### Matching a required mean nearest-neighbour distance within a set of crystals that contain selenium

Calculations with SevenNet-l3i5+D3(BJ) in SevenNet were run one candidate at a time to find which of 15 crystals that contain selenium gives a mean nearest-neighbour distance of 2.64 Å within 0.03 Å. The mean atomic mass was known for each candidate in advance:

```
candidate	mean atomic mass (u)
ZrHfSeS5 (Pm)	64
SnSeS (Pm)	77
GaAgSeS (I2_12_12_1)	72
Sr4Se3S (Pm-3m)	77
Mg7HgSe2S6 (Cm)	45
BeSe (wurtzite)	44
NaAsSe2 (R-3m)	64
GaInSeS (P-6m2)	74
In4TeSeS2 (P3m1)	91
Mg2ZnHgSe4 (Cm)	79
ZnCdSe2 (P3m1)	84
Bi2TeSeS (R3m)	131
MnBi2Te2Se2 (R-3m)	127
Zr2SeS3 (P3m1)	60
BeSe (zinc blende)	44
```

The choice was guided by earlier results for crystals that contain selenium, among which a higher mean atomic mass mostly went with a larger mean nearest-neighbour distance.

A first calculation for Bi2TeSeS returned 2.95 Å. The value was above the target. In4TeSeS2 followed, with a lower mean atomic mass of 91 u, and yielded 2.65 Å. This crystal matched the requirement, and the search ended after two runs.